Solution sheet: maximum zone-centre phonon frequency without LO shift of crystals that contain zirconium

Among 8 crystals that contain zirconium, which one has a maximum zone-centre phonon frequency without LO shift of 346 cm⁻¹, within 7 cm⁻¹? Calculations with PBE+D3(BJ) in VASP 6.6.1 check one candidate at a time.

Earlier calculations provide the bulk modulus. The table shows it for each candidate.

| candidate | structure | bulk modulus (GPa) |
|---|---|---|
| ZrMoS4 | P-6m2 | 52.1 |
| ZrNCl | Pmmn | 42.4 |
| ZrPtS4 | C2/m | 38.6 |
| ZrPtSe4 | P2/m | 40.8 |
| Zr3HfSe6S2 | Pm | 36.9 |
| ZrHf2Se3S3 | Cm | 37.2 |
| ZrPtS4 | P3m1 | 46.0 |
| ZrAsBr | P3m1 | 30.9 |

Among crystals that contain zirconium, earlier results link bulk modulus and maximum zone-centre phonon frequency without LO shift. A higher bulk modulus mostly means a higher maximum zone-centre phonon frequency without LO shift. We pick candidates on that basis. The calculation for Zr3HfSe6S2 comes first. It gives a maximum zone-centre phonon frequency without LO shift of 309 cm⁻¹. That is too low. So a crystal with a higher bulk modulus is next: ZrPtS4 (C2/m), with 38.6 GPa. It gives 343 cm⁻¹. So this is the crystal we wanted. It meets 346 cm⁻¹.